A lattice parameter a of 4.499 Å, within 0.010 Å, was sought for MgAg (CsCl type) by varying the share of Mg replaced by Li. All runs were performed with PBEsol in VASP 6.6.1. Runs are restricted to the settings 0, 33.3, 66.7 and 100 %.

Initially, a value of 4.638 Å was obtained at 0 %.

With the first run placed at the end of the range and its value found to be too high, the settings on one side were excluded. The calculation at 66.7 % followed and gave 4.493 Å. The target of 4.499 Å was thus met within the tolerance, and no further runs were made.